**Lattice parameter a of LiF (rock salt) as a function of share of Li replaced by Na**

At which share of Li replaced by Na does LiF (rock salt) reach a lattice parameter a of 4.511 Å, to within 0.030 Å? This is settled by PET-MAD-S 1.6 calculations run in UPET. Of all possible settings, only 0, 25, 75 and 100 % can be used in a run.

Starting point 0 % yields 4.005 Å.

Since the opening run already used the extreme setting and fell short, the search can only move one way from here. Running 75 % next: 4.496 Å.

That is within tolerance, so the search stops here.